# Selecting from crystals of space group P3m1 by density of states near the Fermi level

Which of 10 crystals of space group P3m1 reaches a density of states near the Fermi level of 0.29 states/eV per atom, within 0.01 states/eV per atom? We answer this with rev-vdW-DF2 in Quantum ESPRESSO 7.5, calculating one candidate at a time.

The table below lists the mean atomic mass of each candidate, which is already known.

| candidate | mean atomic mass (u) |
|---|---|
| NbWTe2Se2 | 115.0 |
| Zr2SeS3 | 59.6 |
| PtTeO | 112.9 |
| PtTeS | 118.2 |
| WSn2Se3S3 | 83.8 |
| NbWTe3S | 115.3 |
| MoSnTeSe3 | 96.5 |
| WPbSe2S2 | 102.2 |
| PtTeSe | 133.9 |
| ScGe2BiO5 | 53.2 |

Earlier results for crystals of space group P3m1 show that those with a higher mean atomic mass mostly have a higher density of states near the Fermi level. This guides the choice among the candidates.

Zr2SeS3 comes first and gives a density of states near the Fermi level of 0.27 states/eV per atom. That is too low, so the next candidate has a higher mean atomic mass: WSn2Se3S3, at 83.8 u. It gives 0.22 states/eV per atom. Against the rule of thumb, WSn2Se3S3 lands further from the target. The mean atomic mass alone does not decide the outcome. To raise the value, the next candidate is WPbSe2S2, with a higher mean atomic mass of 102.2 u. It gives 0.38 states/eV per atom. A linear estimate through the last two results gives a mean atomic mass of about 91.8 u for the target. MoSnTeSe3, at 96.5 u, comes closest among those left and yields 0.29 states/eV per atom. This is the crystal the search looks for, so the search stops.